Locating a crystal of a given transverse speed of sound among crystals of space group C2/m

We ask which of 13 crystals of space group C2/m has a transverse speed of sound of 1.7 km/s, within 0.1 km/s, and calculate the transverse speed of sound one candidate at a time with PET-OMat-S in UPET. The following table lists the mean atomic mass, known beforehand for every candidate.

```
candidate,mean atomic mass (u)
Ta2Nb3N5,71.1
Li2ScGaO4,24.1
RbKLa2Te4,114.1
Nb4C3N2,48.4
Ru3OsSb8,122.3
Zr3CN2,52.3
Ru3OsP8,61.8
Ru3OsAs8,91.1
K4NiPdAs4,62.1
Mg6Te5Se,71.9
Li2GaInO4,32.8
CuAgPd2,96.1
Y2Al3InN6,38.1
```

The search draws on earlier results for crystals of space group C2/m, in which the transverse speed of sound is mostly lower where the mean atomic mass is higher.

Our first calculation, on Ta2Nb3N5, returns 2.9 km/s. Too high. The next candidate, RbKLa2Te4, has a higher mean atomic mass (114.1 u) and yields 1.7 km/s. This crystal is the one the search looks for, so it ends here.